Among 12 gallium vacancies, we look for one with a defect formation energy of 6.23 eV, to within 0.20 eV. Calculations use MACE-MPA-0 in MACE 0.3.16, one candidate per run. From earlier calculations, the outward shift of the neighbours of each candidate is already known:

| candidate | crystal structure | defect | mean outward shift of neighbours (Å) |
|---|---|---|---|
| ZnGa2S4 | I-4 | Ga vacancy (site 2 of 2), cell of 34 atoms | −0.070 |
| GaIn3Sb2As2 | R3m | Ga vacancy, cell of 31 atoms | −0.277 |
| Ga5InN6 | Pm | Ga vacancy (site 2 of 5), cell of 23 atoms | 0.155 |
| AlGa2In3N6 | Cm | Ga vacancy (site 1 of 2), cell of 35 atoms | 0.223 |
| AlGaAg2S4 | I-4 | Ga vacancy, cell of 31 atoms | 0.026 |
| Al2GaAsP2 | P3m1 | Ga vacancy, cell of 23 atoms | −0.264 |
| Ga6AsP5 | P3m1 | Ga vacancy (site 6 of 6), cell of 35 atoms | −0.321 |
| GaAlN2 | R-3m | Ga vacancy, cell of 27 atoms | 0.153 |
| Al2GaAs2P | Imm2 | Ga vacancy, cell of 29 atoms | −0.206 |
| AlGa2InP4 | Cm | Ga vacancy (site 1 of 2), cell of 31 atoms | −0.209 |
| Nb3Ga | Pm-3n | Ga vacancy, cell of 31 atoms | 0.029 |
| Ga7InAs8 | Cm | Ga vacancy (site 7 of 7), cell of 31 atoms | −0.267 |

Earlier results for gallium vacancies show that those with a larger outward shift of the neighbours mostly have a higher defect formation energy. We use this to guide the choice.

We start with the Ga vacancy in AlGa2InP4. Its defect formation energy comes out as 3.06 eV. The result is below the target, which points to a crystal with a larger outward shift of the neighbours. For the Ga vacancy in GaAlN2, with an outward shift of the neighbours of 0.153 Å, the value obtained is 2.14 eV. The Ga vacancy in GaAlN2 does not follow the rule of thumb: its result lies further from the target. Other things besides the outward shift of the neighbours matter, and the search continues. Because the result is too low, the Ga vacancy in AlGa2In3N6 is calculated next. Its outward shift of the neighbours of 0.223 Å is larger, and it yields 6.21 eV. The result is close enough to 6.23 eV, so we have found the crystal we were after.